The task is to find, among 9 carbon interstitials, one with a defect formation energy of 3.5 eV within 0.1 eV. Each candidate is calculated in turn with PET-OMat-S in UPET 0.3.1.

For each candidate, earlier calculations provide the maximum shift of a host atom:

```
candidate    crystal structure                                                                     defect  max. shift of a host atom (Å)
Zr2InC                P6_3/mmc                                           C interstitial, cell of 33 atoms                           0.17
Hf4CN3                  I4/mmm                                           C interstitial, cell of 33 atoms                           1.40
PtIrSi2                 P2_1/m                                           C interstitial, cell of 33 atoms                           0.78
Nb2SnC                P6_3/mmc                                           C interstitial, cell of 33 atoms                           0.22
ZrN                  rock salt                                           C interstitial, cell of 33 atoms                           1.37
Al6CoNi3Ru2               Cmmm                                           C interstitial, cell of 37 atoms                           0.34
Pt                        R-3m  C interstitial, +2.4% biaxial strain in the (111) plane, cell of 28 atoms                           0.07
TaSiC2                  P6_3mc                                           C interstitial, cell of 33 atoms                           0.42
Zr3HfN4                 I4/mmm                                           C interstitial, cell of 33 atoms                           1.39
```

To choose the next candidate, use the trend seen earlier for carbon interstitials: those with a larger maximum shift of a host atom mostly have a higher defect formation energy.

The first candidate is the C interstitial in Zr2InC, with a defect formation energy of 1.9 eV. Too low. Next is the C interstitial in PtIrSi2, chosen for its larger maximum shift of a host atom of 0.78 Å, and it gives 3.5 eV. Since this result meets the target within the tolerance, this crystal is the answer.